A crystal with a Young's modulus of 28 GPa (tolerance 2 GPa) is sought among 16 crystals that contain mercury. Each candidate is calculated in turn, using PET-OMAD-S in UPET 0.3.1.

For reference, the volume per atom of each candidate, known from previous calculations, is tabulated here.

| candidate | structure | volume per atom (Å³) |
|---|---|---|
| CdHg2S3 | I-4m2 | 25.12 |
| Hg5SeS4 | I-4m2 | 25.99 |
| Al2HgS4 | I-4 | 22.10 |
| Zn2HgSe3 | Imm2 | 24.27 |
| MgCdHgTe3 | Imm2 | 34.06 |
| HgSnTeS | Pmm2 | 27.05 |
| ZnHgS2 | R3m | 22.10 |
| ZnCdHgTe3 | Imm2 | 32.19 |
| Zn5Hg3S8 | Pm | 21.32 |
| Hg5TeSe4 | Imm2 | 29.91 |
| HfCuAgHgS4 | I-4 | 21.95 |
| ZnHgPd6 | P-6m2 | 15.00 |
| AgAu3Hg4Te4I4 | Pm | 32.88 |
| Hg3As2 | Pn-3m | 26.46 |
| MgHgS2 | P6_3mc | 23.86 |
| HgCdTe2 | P-4m2 | 34.45 |

In earlier results for crystals that contain mercury, the Young's modulus is mostly lower where the volume per atom is larger. This was taken as a guide for the search among crystals that contain mercury.

For HfCuAgHgS4, taken first, the Young's modulus is found to be 42 GPa. Above target, hence a candidate with a larger volume per atom: CdHg2S3 (volume per atom 25.12 Å³) gives 42 GPa. Too high. Next is Hg5TeSe4, whose volume per atom is larger (29.91 Å³). Result: 36 GPa. To bring the value down, ZnCdHgTe3 is calculated (volume per atom 32.19 Å³, larger): 42 GPa. Contrary to expectation, ZnCdHgTe3 lies further from the target. So the volume per atom alone does not decide the outcome, and the search goes on. To bring the value down, MgCdHgTe3 is calculated (volume per atom 34.06 Å³, larger): 28 GPa. The crystal sought is therefore this one. No further candidates were examined.